Searching over the pressure for a target minimum direct gap in Al2GaInN4 (P4/mmm)

The task is to find the pressure at which Al2GaInN4 (P4/mmm) has a minimum direct gap of 3.7 eV, within 0.1 eV. The calculations are carried out with GLLB-SC in GPAW 26.7.0. Structural relaxation was done beforehand, with PBEsol. The set of available settings is limited to 0, 2, 4 and 8 GPa.

The first run, at 0 GPa, gives 3.3 eV. At the extreme setting the value is too low. With no setting further out to try, the search has to continue on the opposite side, and 2 GPa is the next candidate. Its result is 3.4 eV. A straight line through the last two runs reaches the target at about 8.0 GPa. The nearest available setting is 8 GPa, which gives 3.7 eV. This is within the tolerance, so the search stops here.